### The biaxial strain in the (0001) plane at which Co10NiCu (P3m1) reaches a target density

The aim was to find the biaxial strain in the (0001) plane that brings the density of Co10NiCu (P3m1) to 9.145 g/cm³, within 0.020 g/cm³. The calculations used PBE in GPAW 26.7.0. Only the settings -1.6, -0.8, 0, +0.8 and +1.6 % can be computed.

The initial run at 0 % resulted in 8.922 g/cm³. So far the result is too low. It is known that stretching a crystal usually lowers its density. The search therefore moves to -1.6 %. There the value is 9.135 g/cm³. This lies within the tolerance of the target value. No further runs are needed.